## Finding the pressure that gives In2AgSn2 (Fmm2) a desired mean nearest-neighbour distance

At which pressure does the mean nearest-neighbour distance of In2AgSn2 (Fmm2) come to 2.9515 Å, within a tolerance of 0.0020 Å? To answer this, a series of PBEsol calculations was run in VASP. Calculations are available only at 0, 1, 2 and 4 GPa, so the answer can be given only in terms of these settings.

Starting at 0 GPa, the first run returns 3.0014 Å. The present value is too high. Given that pressure usually brings the atoms closer together, the appropriate step is towards 1 GPa, and the run at that setting returned 2.9882 Å. The last two runs, joined by a straight line, suggest that the target lies at about 3.8 GPa. The next run therefore uses 4 GPa, the nearest setting available, and gives 2.9526 Å. No further calculation is required, as this result already lies within the tolerance.